### Bi2Te3 (R3m): setting the lattice parameter c by changing the share of Te replaced by Se

The target is a lattice parameter c of 10.85 Å for Bi2Te3 (R3m), with a tolerance of 0.03 Å. The share of Te replaced by Se is varied, and each setting is calculated with rVV10 in Quantum ESPRESSO. Only the values 0, 33.3, 66.7, 83.3 and 100 % can be sampled in the calculations.

The starting point is 100 %. It gives 10.16 Å. Run one used the outermost setting, and the value came out too low. The remaining settings are all on one side. The search moved to 66.7 %. This run gave 10.55 Å. The last two runs, joined by a straight line, point to about 41 %. At 33.3 %, the nearest available setting, the result is 10.75 Å. Not far enough yet. Continuing in the same direction, the run at 0 % gives 10.91 Å. None of the available settings fits. The target of 10.85 Å lies between the results of the neighbouring settings 0 % and 33.3 %. Neither is close enough. The best is 0 %, which gives 10.91 Å. By a straight line, the target would be reached at about 12 %.